**Finding the biaxial strain in the (001) plane that gives ScAlN2 (P4/mmm) a desired minimum direct gap**

The question addressed here is at which biaxial strain in the (001) plane the minimum direct gap of ScAlN2 (P4/mmm) reaches 1.217 eV, within 0.002 eV, and it is answered by rSCAN calculations in Quantum ESPRESSO 7.5. Structural relaxation had been performed earlier with PBE, and the resulting crystal structures were used as they were. Calculations are available only at -2, -1, 0, +1 and +2 %, so the answer can be given only in terms of these settings.

At 0 %, the initial run produces 1.179 eV. With the value too low and only one point available, it is unclear which way the setting should move, so a further run is made at -1 %, where the result is 1.144 eV. A linear estimate from the two latest runs gives about +1.1 % for the target, and the nearest available setting, +1 %, produces 1.210 eV. Continuing in the same direction, since the last step did not go far enough, the next run at +2 % gives 1.216 eV. This lies within the tolerance of the target, and the search therefore ends here.